Calculations with PBE in VASP are used to find the biaxial strain in the (001) plane at which the Fermi velocity of Y2ZnPt (P4/mmm) equals 4.665 ×10⁵ m/s to within 0.020 ×10⁵ m/s. Only -0.5, 0, +0.5 and +1 % are available as settings for the runs.

The first run, at 0 %, gives 4.560 ×10⁵ m/s. The value falls short of the target. To establish which way to go, a run at -0.5 % follows. It gives 4.437 ×10⁵ m/s. A straight line through the last two runs reaches the target at about +0.43 %. The nearest available setting, +0.5 %, gives 4.676 ×10⁵ m/s. This is within tolerance of the target, and the search ends.